## Finding the pressure that sets the volume per atom of ZnPbS2 (R-3m)

Goal: find the pressure that gives ZnPbS2 (R-3m) a volume per atom of 20.77 Å³, to within 0.08 Å³. Each run is a PBE calculation in Quantum ESPRESSO. We can only run the calculations at 0, 2, 4 and 6 GPa.

We start at 6 GPa. The result is 19.82 Å³.

The current value is too low, and pressure lowers the volume per atom. We therefore try 2 GPa and get 20.79 Å³.

That matches 20.77 Å³ within the tolerance, and the search is done.